## Finding the biaxial strain in the (110) plane at which AlGa6InSb8 (F-43m) reaches a target density

At which biaxial strain in the (110) plane does the density of AlGa6InSb8 (F-43m) come to 5.16 g/cm³, within 0.01 g/cm³? Calculations with PBE, run in VASP, are used to settle this. Calculations are limited to a fixed set of settings, namely 0, +1, +2 and +3 %.

At +1 %, the starting point, the result is 5.09 g/cm³. The value obtained so far is too low. Because stretching a crystal usually lowers its density, the search moves to 0 %, which gives 5.16 g/cm³. This meets the target within the allowed tolerance, and the search ends with two runs in total.